# Dependence of the density of HfO2 (Pca2_1) on share of Hf replaced by Zr

The share of Hf replaced by Zr required for the density of HfO2 (Pca2_1) to reach 5.9 g/cm³, within a tolerance of 0.2 g/cm³, is located by a series of MACE-MPA-0+D3(BJ) runs in MACE. The accessible settings were limited to 0, 25, 50, 75 and 100 %, and no intermediate values were considered.

At 25 %, a value of 9.3 g/cm³ is obtained. Since the value is too high and its dependence on the setting is not yet known, a run at 0 % is added, giving 10.5 g/cm³.

A straight line through the last two runs reaches the target at about 96 %. The nearest available setting, 100 %, gives 5.9 g/cm³. The search is concluded at 100 %, where 5.9 g/cm³ meets the target. Three runs were performed in total.